The volume per atom was to come to 27.069 Å³, within 0.900 Å³, for one of 9 crystals that contain lead. The candidates were calculated singly with SCAN in VASP.

For all candidates the mean atomic mass was known in advance:

| candidate | structure | mean atomic mass (u) |
|---|---|---|
| NiWPb2O6 | Fm-3m | 75 |
| SrNb2PbO6 | P4/mmm | 58 |
| Si4Ge2PbC3 | I-4m2 | 50 |
| Pb8TeSeS6 | R-3m | 129 |
| Pb5Se4S | R3m | 138 |
| Y3PbC | Pm-3m | 97 |
| Li2GaPb | P4/mmm | 73 |
| YPb3 | Cu3Au type | 178 |
| GeSnPb2 | P-4m2 | 151 |

Among crystals that contain lead, earlier results had shown that the volume per atom was mostly larger where the mean atomic mass was higher. The candidates were picked with this in mind.

The first candidate was Li2GaPb, with a volume per atom of 18.501 Å³.

Being too low, the result pointed to a higher mean atomic mass. Pb8TeSeS6 (129 u) was calculated next and gave 27.524 Å³.

The crystal sought had been found, after two runs.